Search over thickness of a film with (100) faces for a specified work function of LiZr (P4/nmm)

For LiZr (P4/nmm), the thickness of a film with (100) faces is sought at which the work function equals 3.11 eV to within 0.01 eV. The work function is calculated with PBEsol using GPAW. The accessible settings are limited to 4.5, 6, 7.5 and 9 Å, and the answer is therefore confined to these values.

A first calculation was made at 9 Å. It gave 3.08 eV.

Since the first run already sat at the end of the range and fell short of the target, the only settings left to test are on the opposite side. Setting 7.5 Å was taken next and gave 3.11 eV.

The target is thus met within the tolerance, and the search concludes.